Using PBE in VASP 6.6.1, we searched among 11 crystals that contain potassium for one whose volume per atom is 12.56 Å³, allowing a deviation of 0.80 Å³, and calculated the candidates one by one.

We started from the known mean atomic mass of all candidates, given in the table below.

| candidate | mean atomic mass (u) |
|---|---|
| K2CO3 (C2/c) | 23.03 |
| K2VTlF6 (Fm-3m) | 44.75 |
| K4DyNi2Se6 (C2) | 70.01 |
| RbKBi2O4 (C2) | 75.82 |
| KCo4Ge2 (I4/mcm) | 60.01 |
| K2PtBr4 (P4/mmm) | 84.70 |
| KVCu2Se4 (Ama2) | 66.63 |
| KBS2 (R3m) | 28.51 |
| K2CO3 (P6_3/mmc) | 23.03 |
| KMgCO3F (P-6m2) | 20.34 |
| CsK3Cl4 (Pm-3m) | 49.00 |

Earlier results for crystals that contain potassium show that those with a higher mean atomic mass mostly also have a larger volume per atom, and this was used to guide the choice of candidates.

For CsK3Cl4, the first candidate, the volume per atom turned out to be 36.19 Å³.

With the value above the target, we moved to KMgCO3F, whose mean atomic mass of 20.34 u is lower, and found 12.94 Å³.

This is the crystal that was sought, so the search ended here after two runs.